**Finding a wanted degree of spin polarisation near the Fermi level among crystals of space group Cmmm**

The question is which of 9 crystals of space group Cmmm has a degree of spin polarisation near the Fermi level of 99 %, within 2 %. I calculated the degree of spin polarisation near the Fermi level for one candidate at a time, with PBE in VASP.

Earlier calculations give the volume per atom of each candidate. Here they are:

```
candidate  volume per atom (Å³)
Fe5Pt                    12.610
VWSe4                    21.331
NbVO4                    11.153
FeCo                     11.391
TaVO4                    11.287
MnW                      13.923
VWO4                     10.860
TiVO4                    10.381
CoAg                     14.734
```

Earlier results tell us something about crystals of space group Cmmm. When the volume per atom is larger, the degree of spin polarisation near the Fermi level is mostly lower. I relied on that. The first candidate is TaVO4. Its degree of spin polarisation near the Fermi level comes out as 96 %. This falls short. VWO4 has a smaller volume per atom, 10.860 Å³, so I tried it next. It gives 68 %. VWO4 took the result further from the target. That shows the volume per atom is only a rough guide. To bring the result up, TiVO4 is calculated next, with a smaller volume per atom of 10.381 Å³. It gives 100 %. This is the one. The search among the crystals stops here.